### The pressure that gives Ni2PtSi2Ge (Pmm2) a chosen lattice parameter a

The task is to find a pressure for Ni2PtSi2Ge (Pmm2). At that pressure, the lattice parameter a should be 3.187 Å, within 0.005 Å. Calculations with PBEsol in the unnamed plane-wave code answer this. The settings at which a calculation may be performed are restricted to 0, 4, 8 and 16 GPa.

The search begins at 0 GPa. There the value is 3.218 Å.
So far the result was too high. It is known that pressure usually shortens the lattice parameters. That pointed to 4 GPa as the next setting. The run gave 3.186 Å.
This is within the tolerance. The search ends here.
The runs can be interpolated. They place the exact value of 3.187 Å near 3.88 GPa.